# Strain along [0001] under uniaxial stress required for a given minimum direct gap of MgZnO2 (P3m1)

For MgZnO2 (P3m1), the strain along [0001] under uniaxial stress is varied until the minimum direct gap equals 1.71 eV within 0.01 eV. Each run uses LDA in Quantum ESPRESSO 7.5. The geometries had been relaxed with PBEsol before the present calculations. For this search, runs are limited to 0, +1.5, +3 and +4.5 %.

Starting point: 0 %, with a result of 1.75 eV. Because the starting setting lies at the edge of the range and its result is too high, the remaining settings all lie on one side. Of these, +3 % is run next and yields 1.68 eV.

Fitting a straight line to the last two results puts the target near +1.7 %. The run is made at +1.5 %, the nearest available setting, and gives 1.72 eV. Result 1.72 eV at +1.5 % satisfies the target. The search ends after three runs.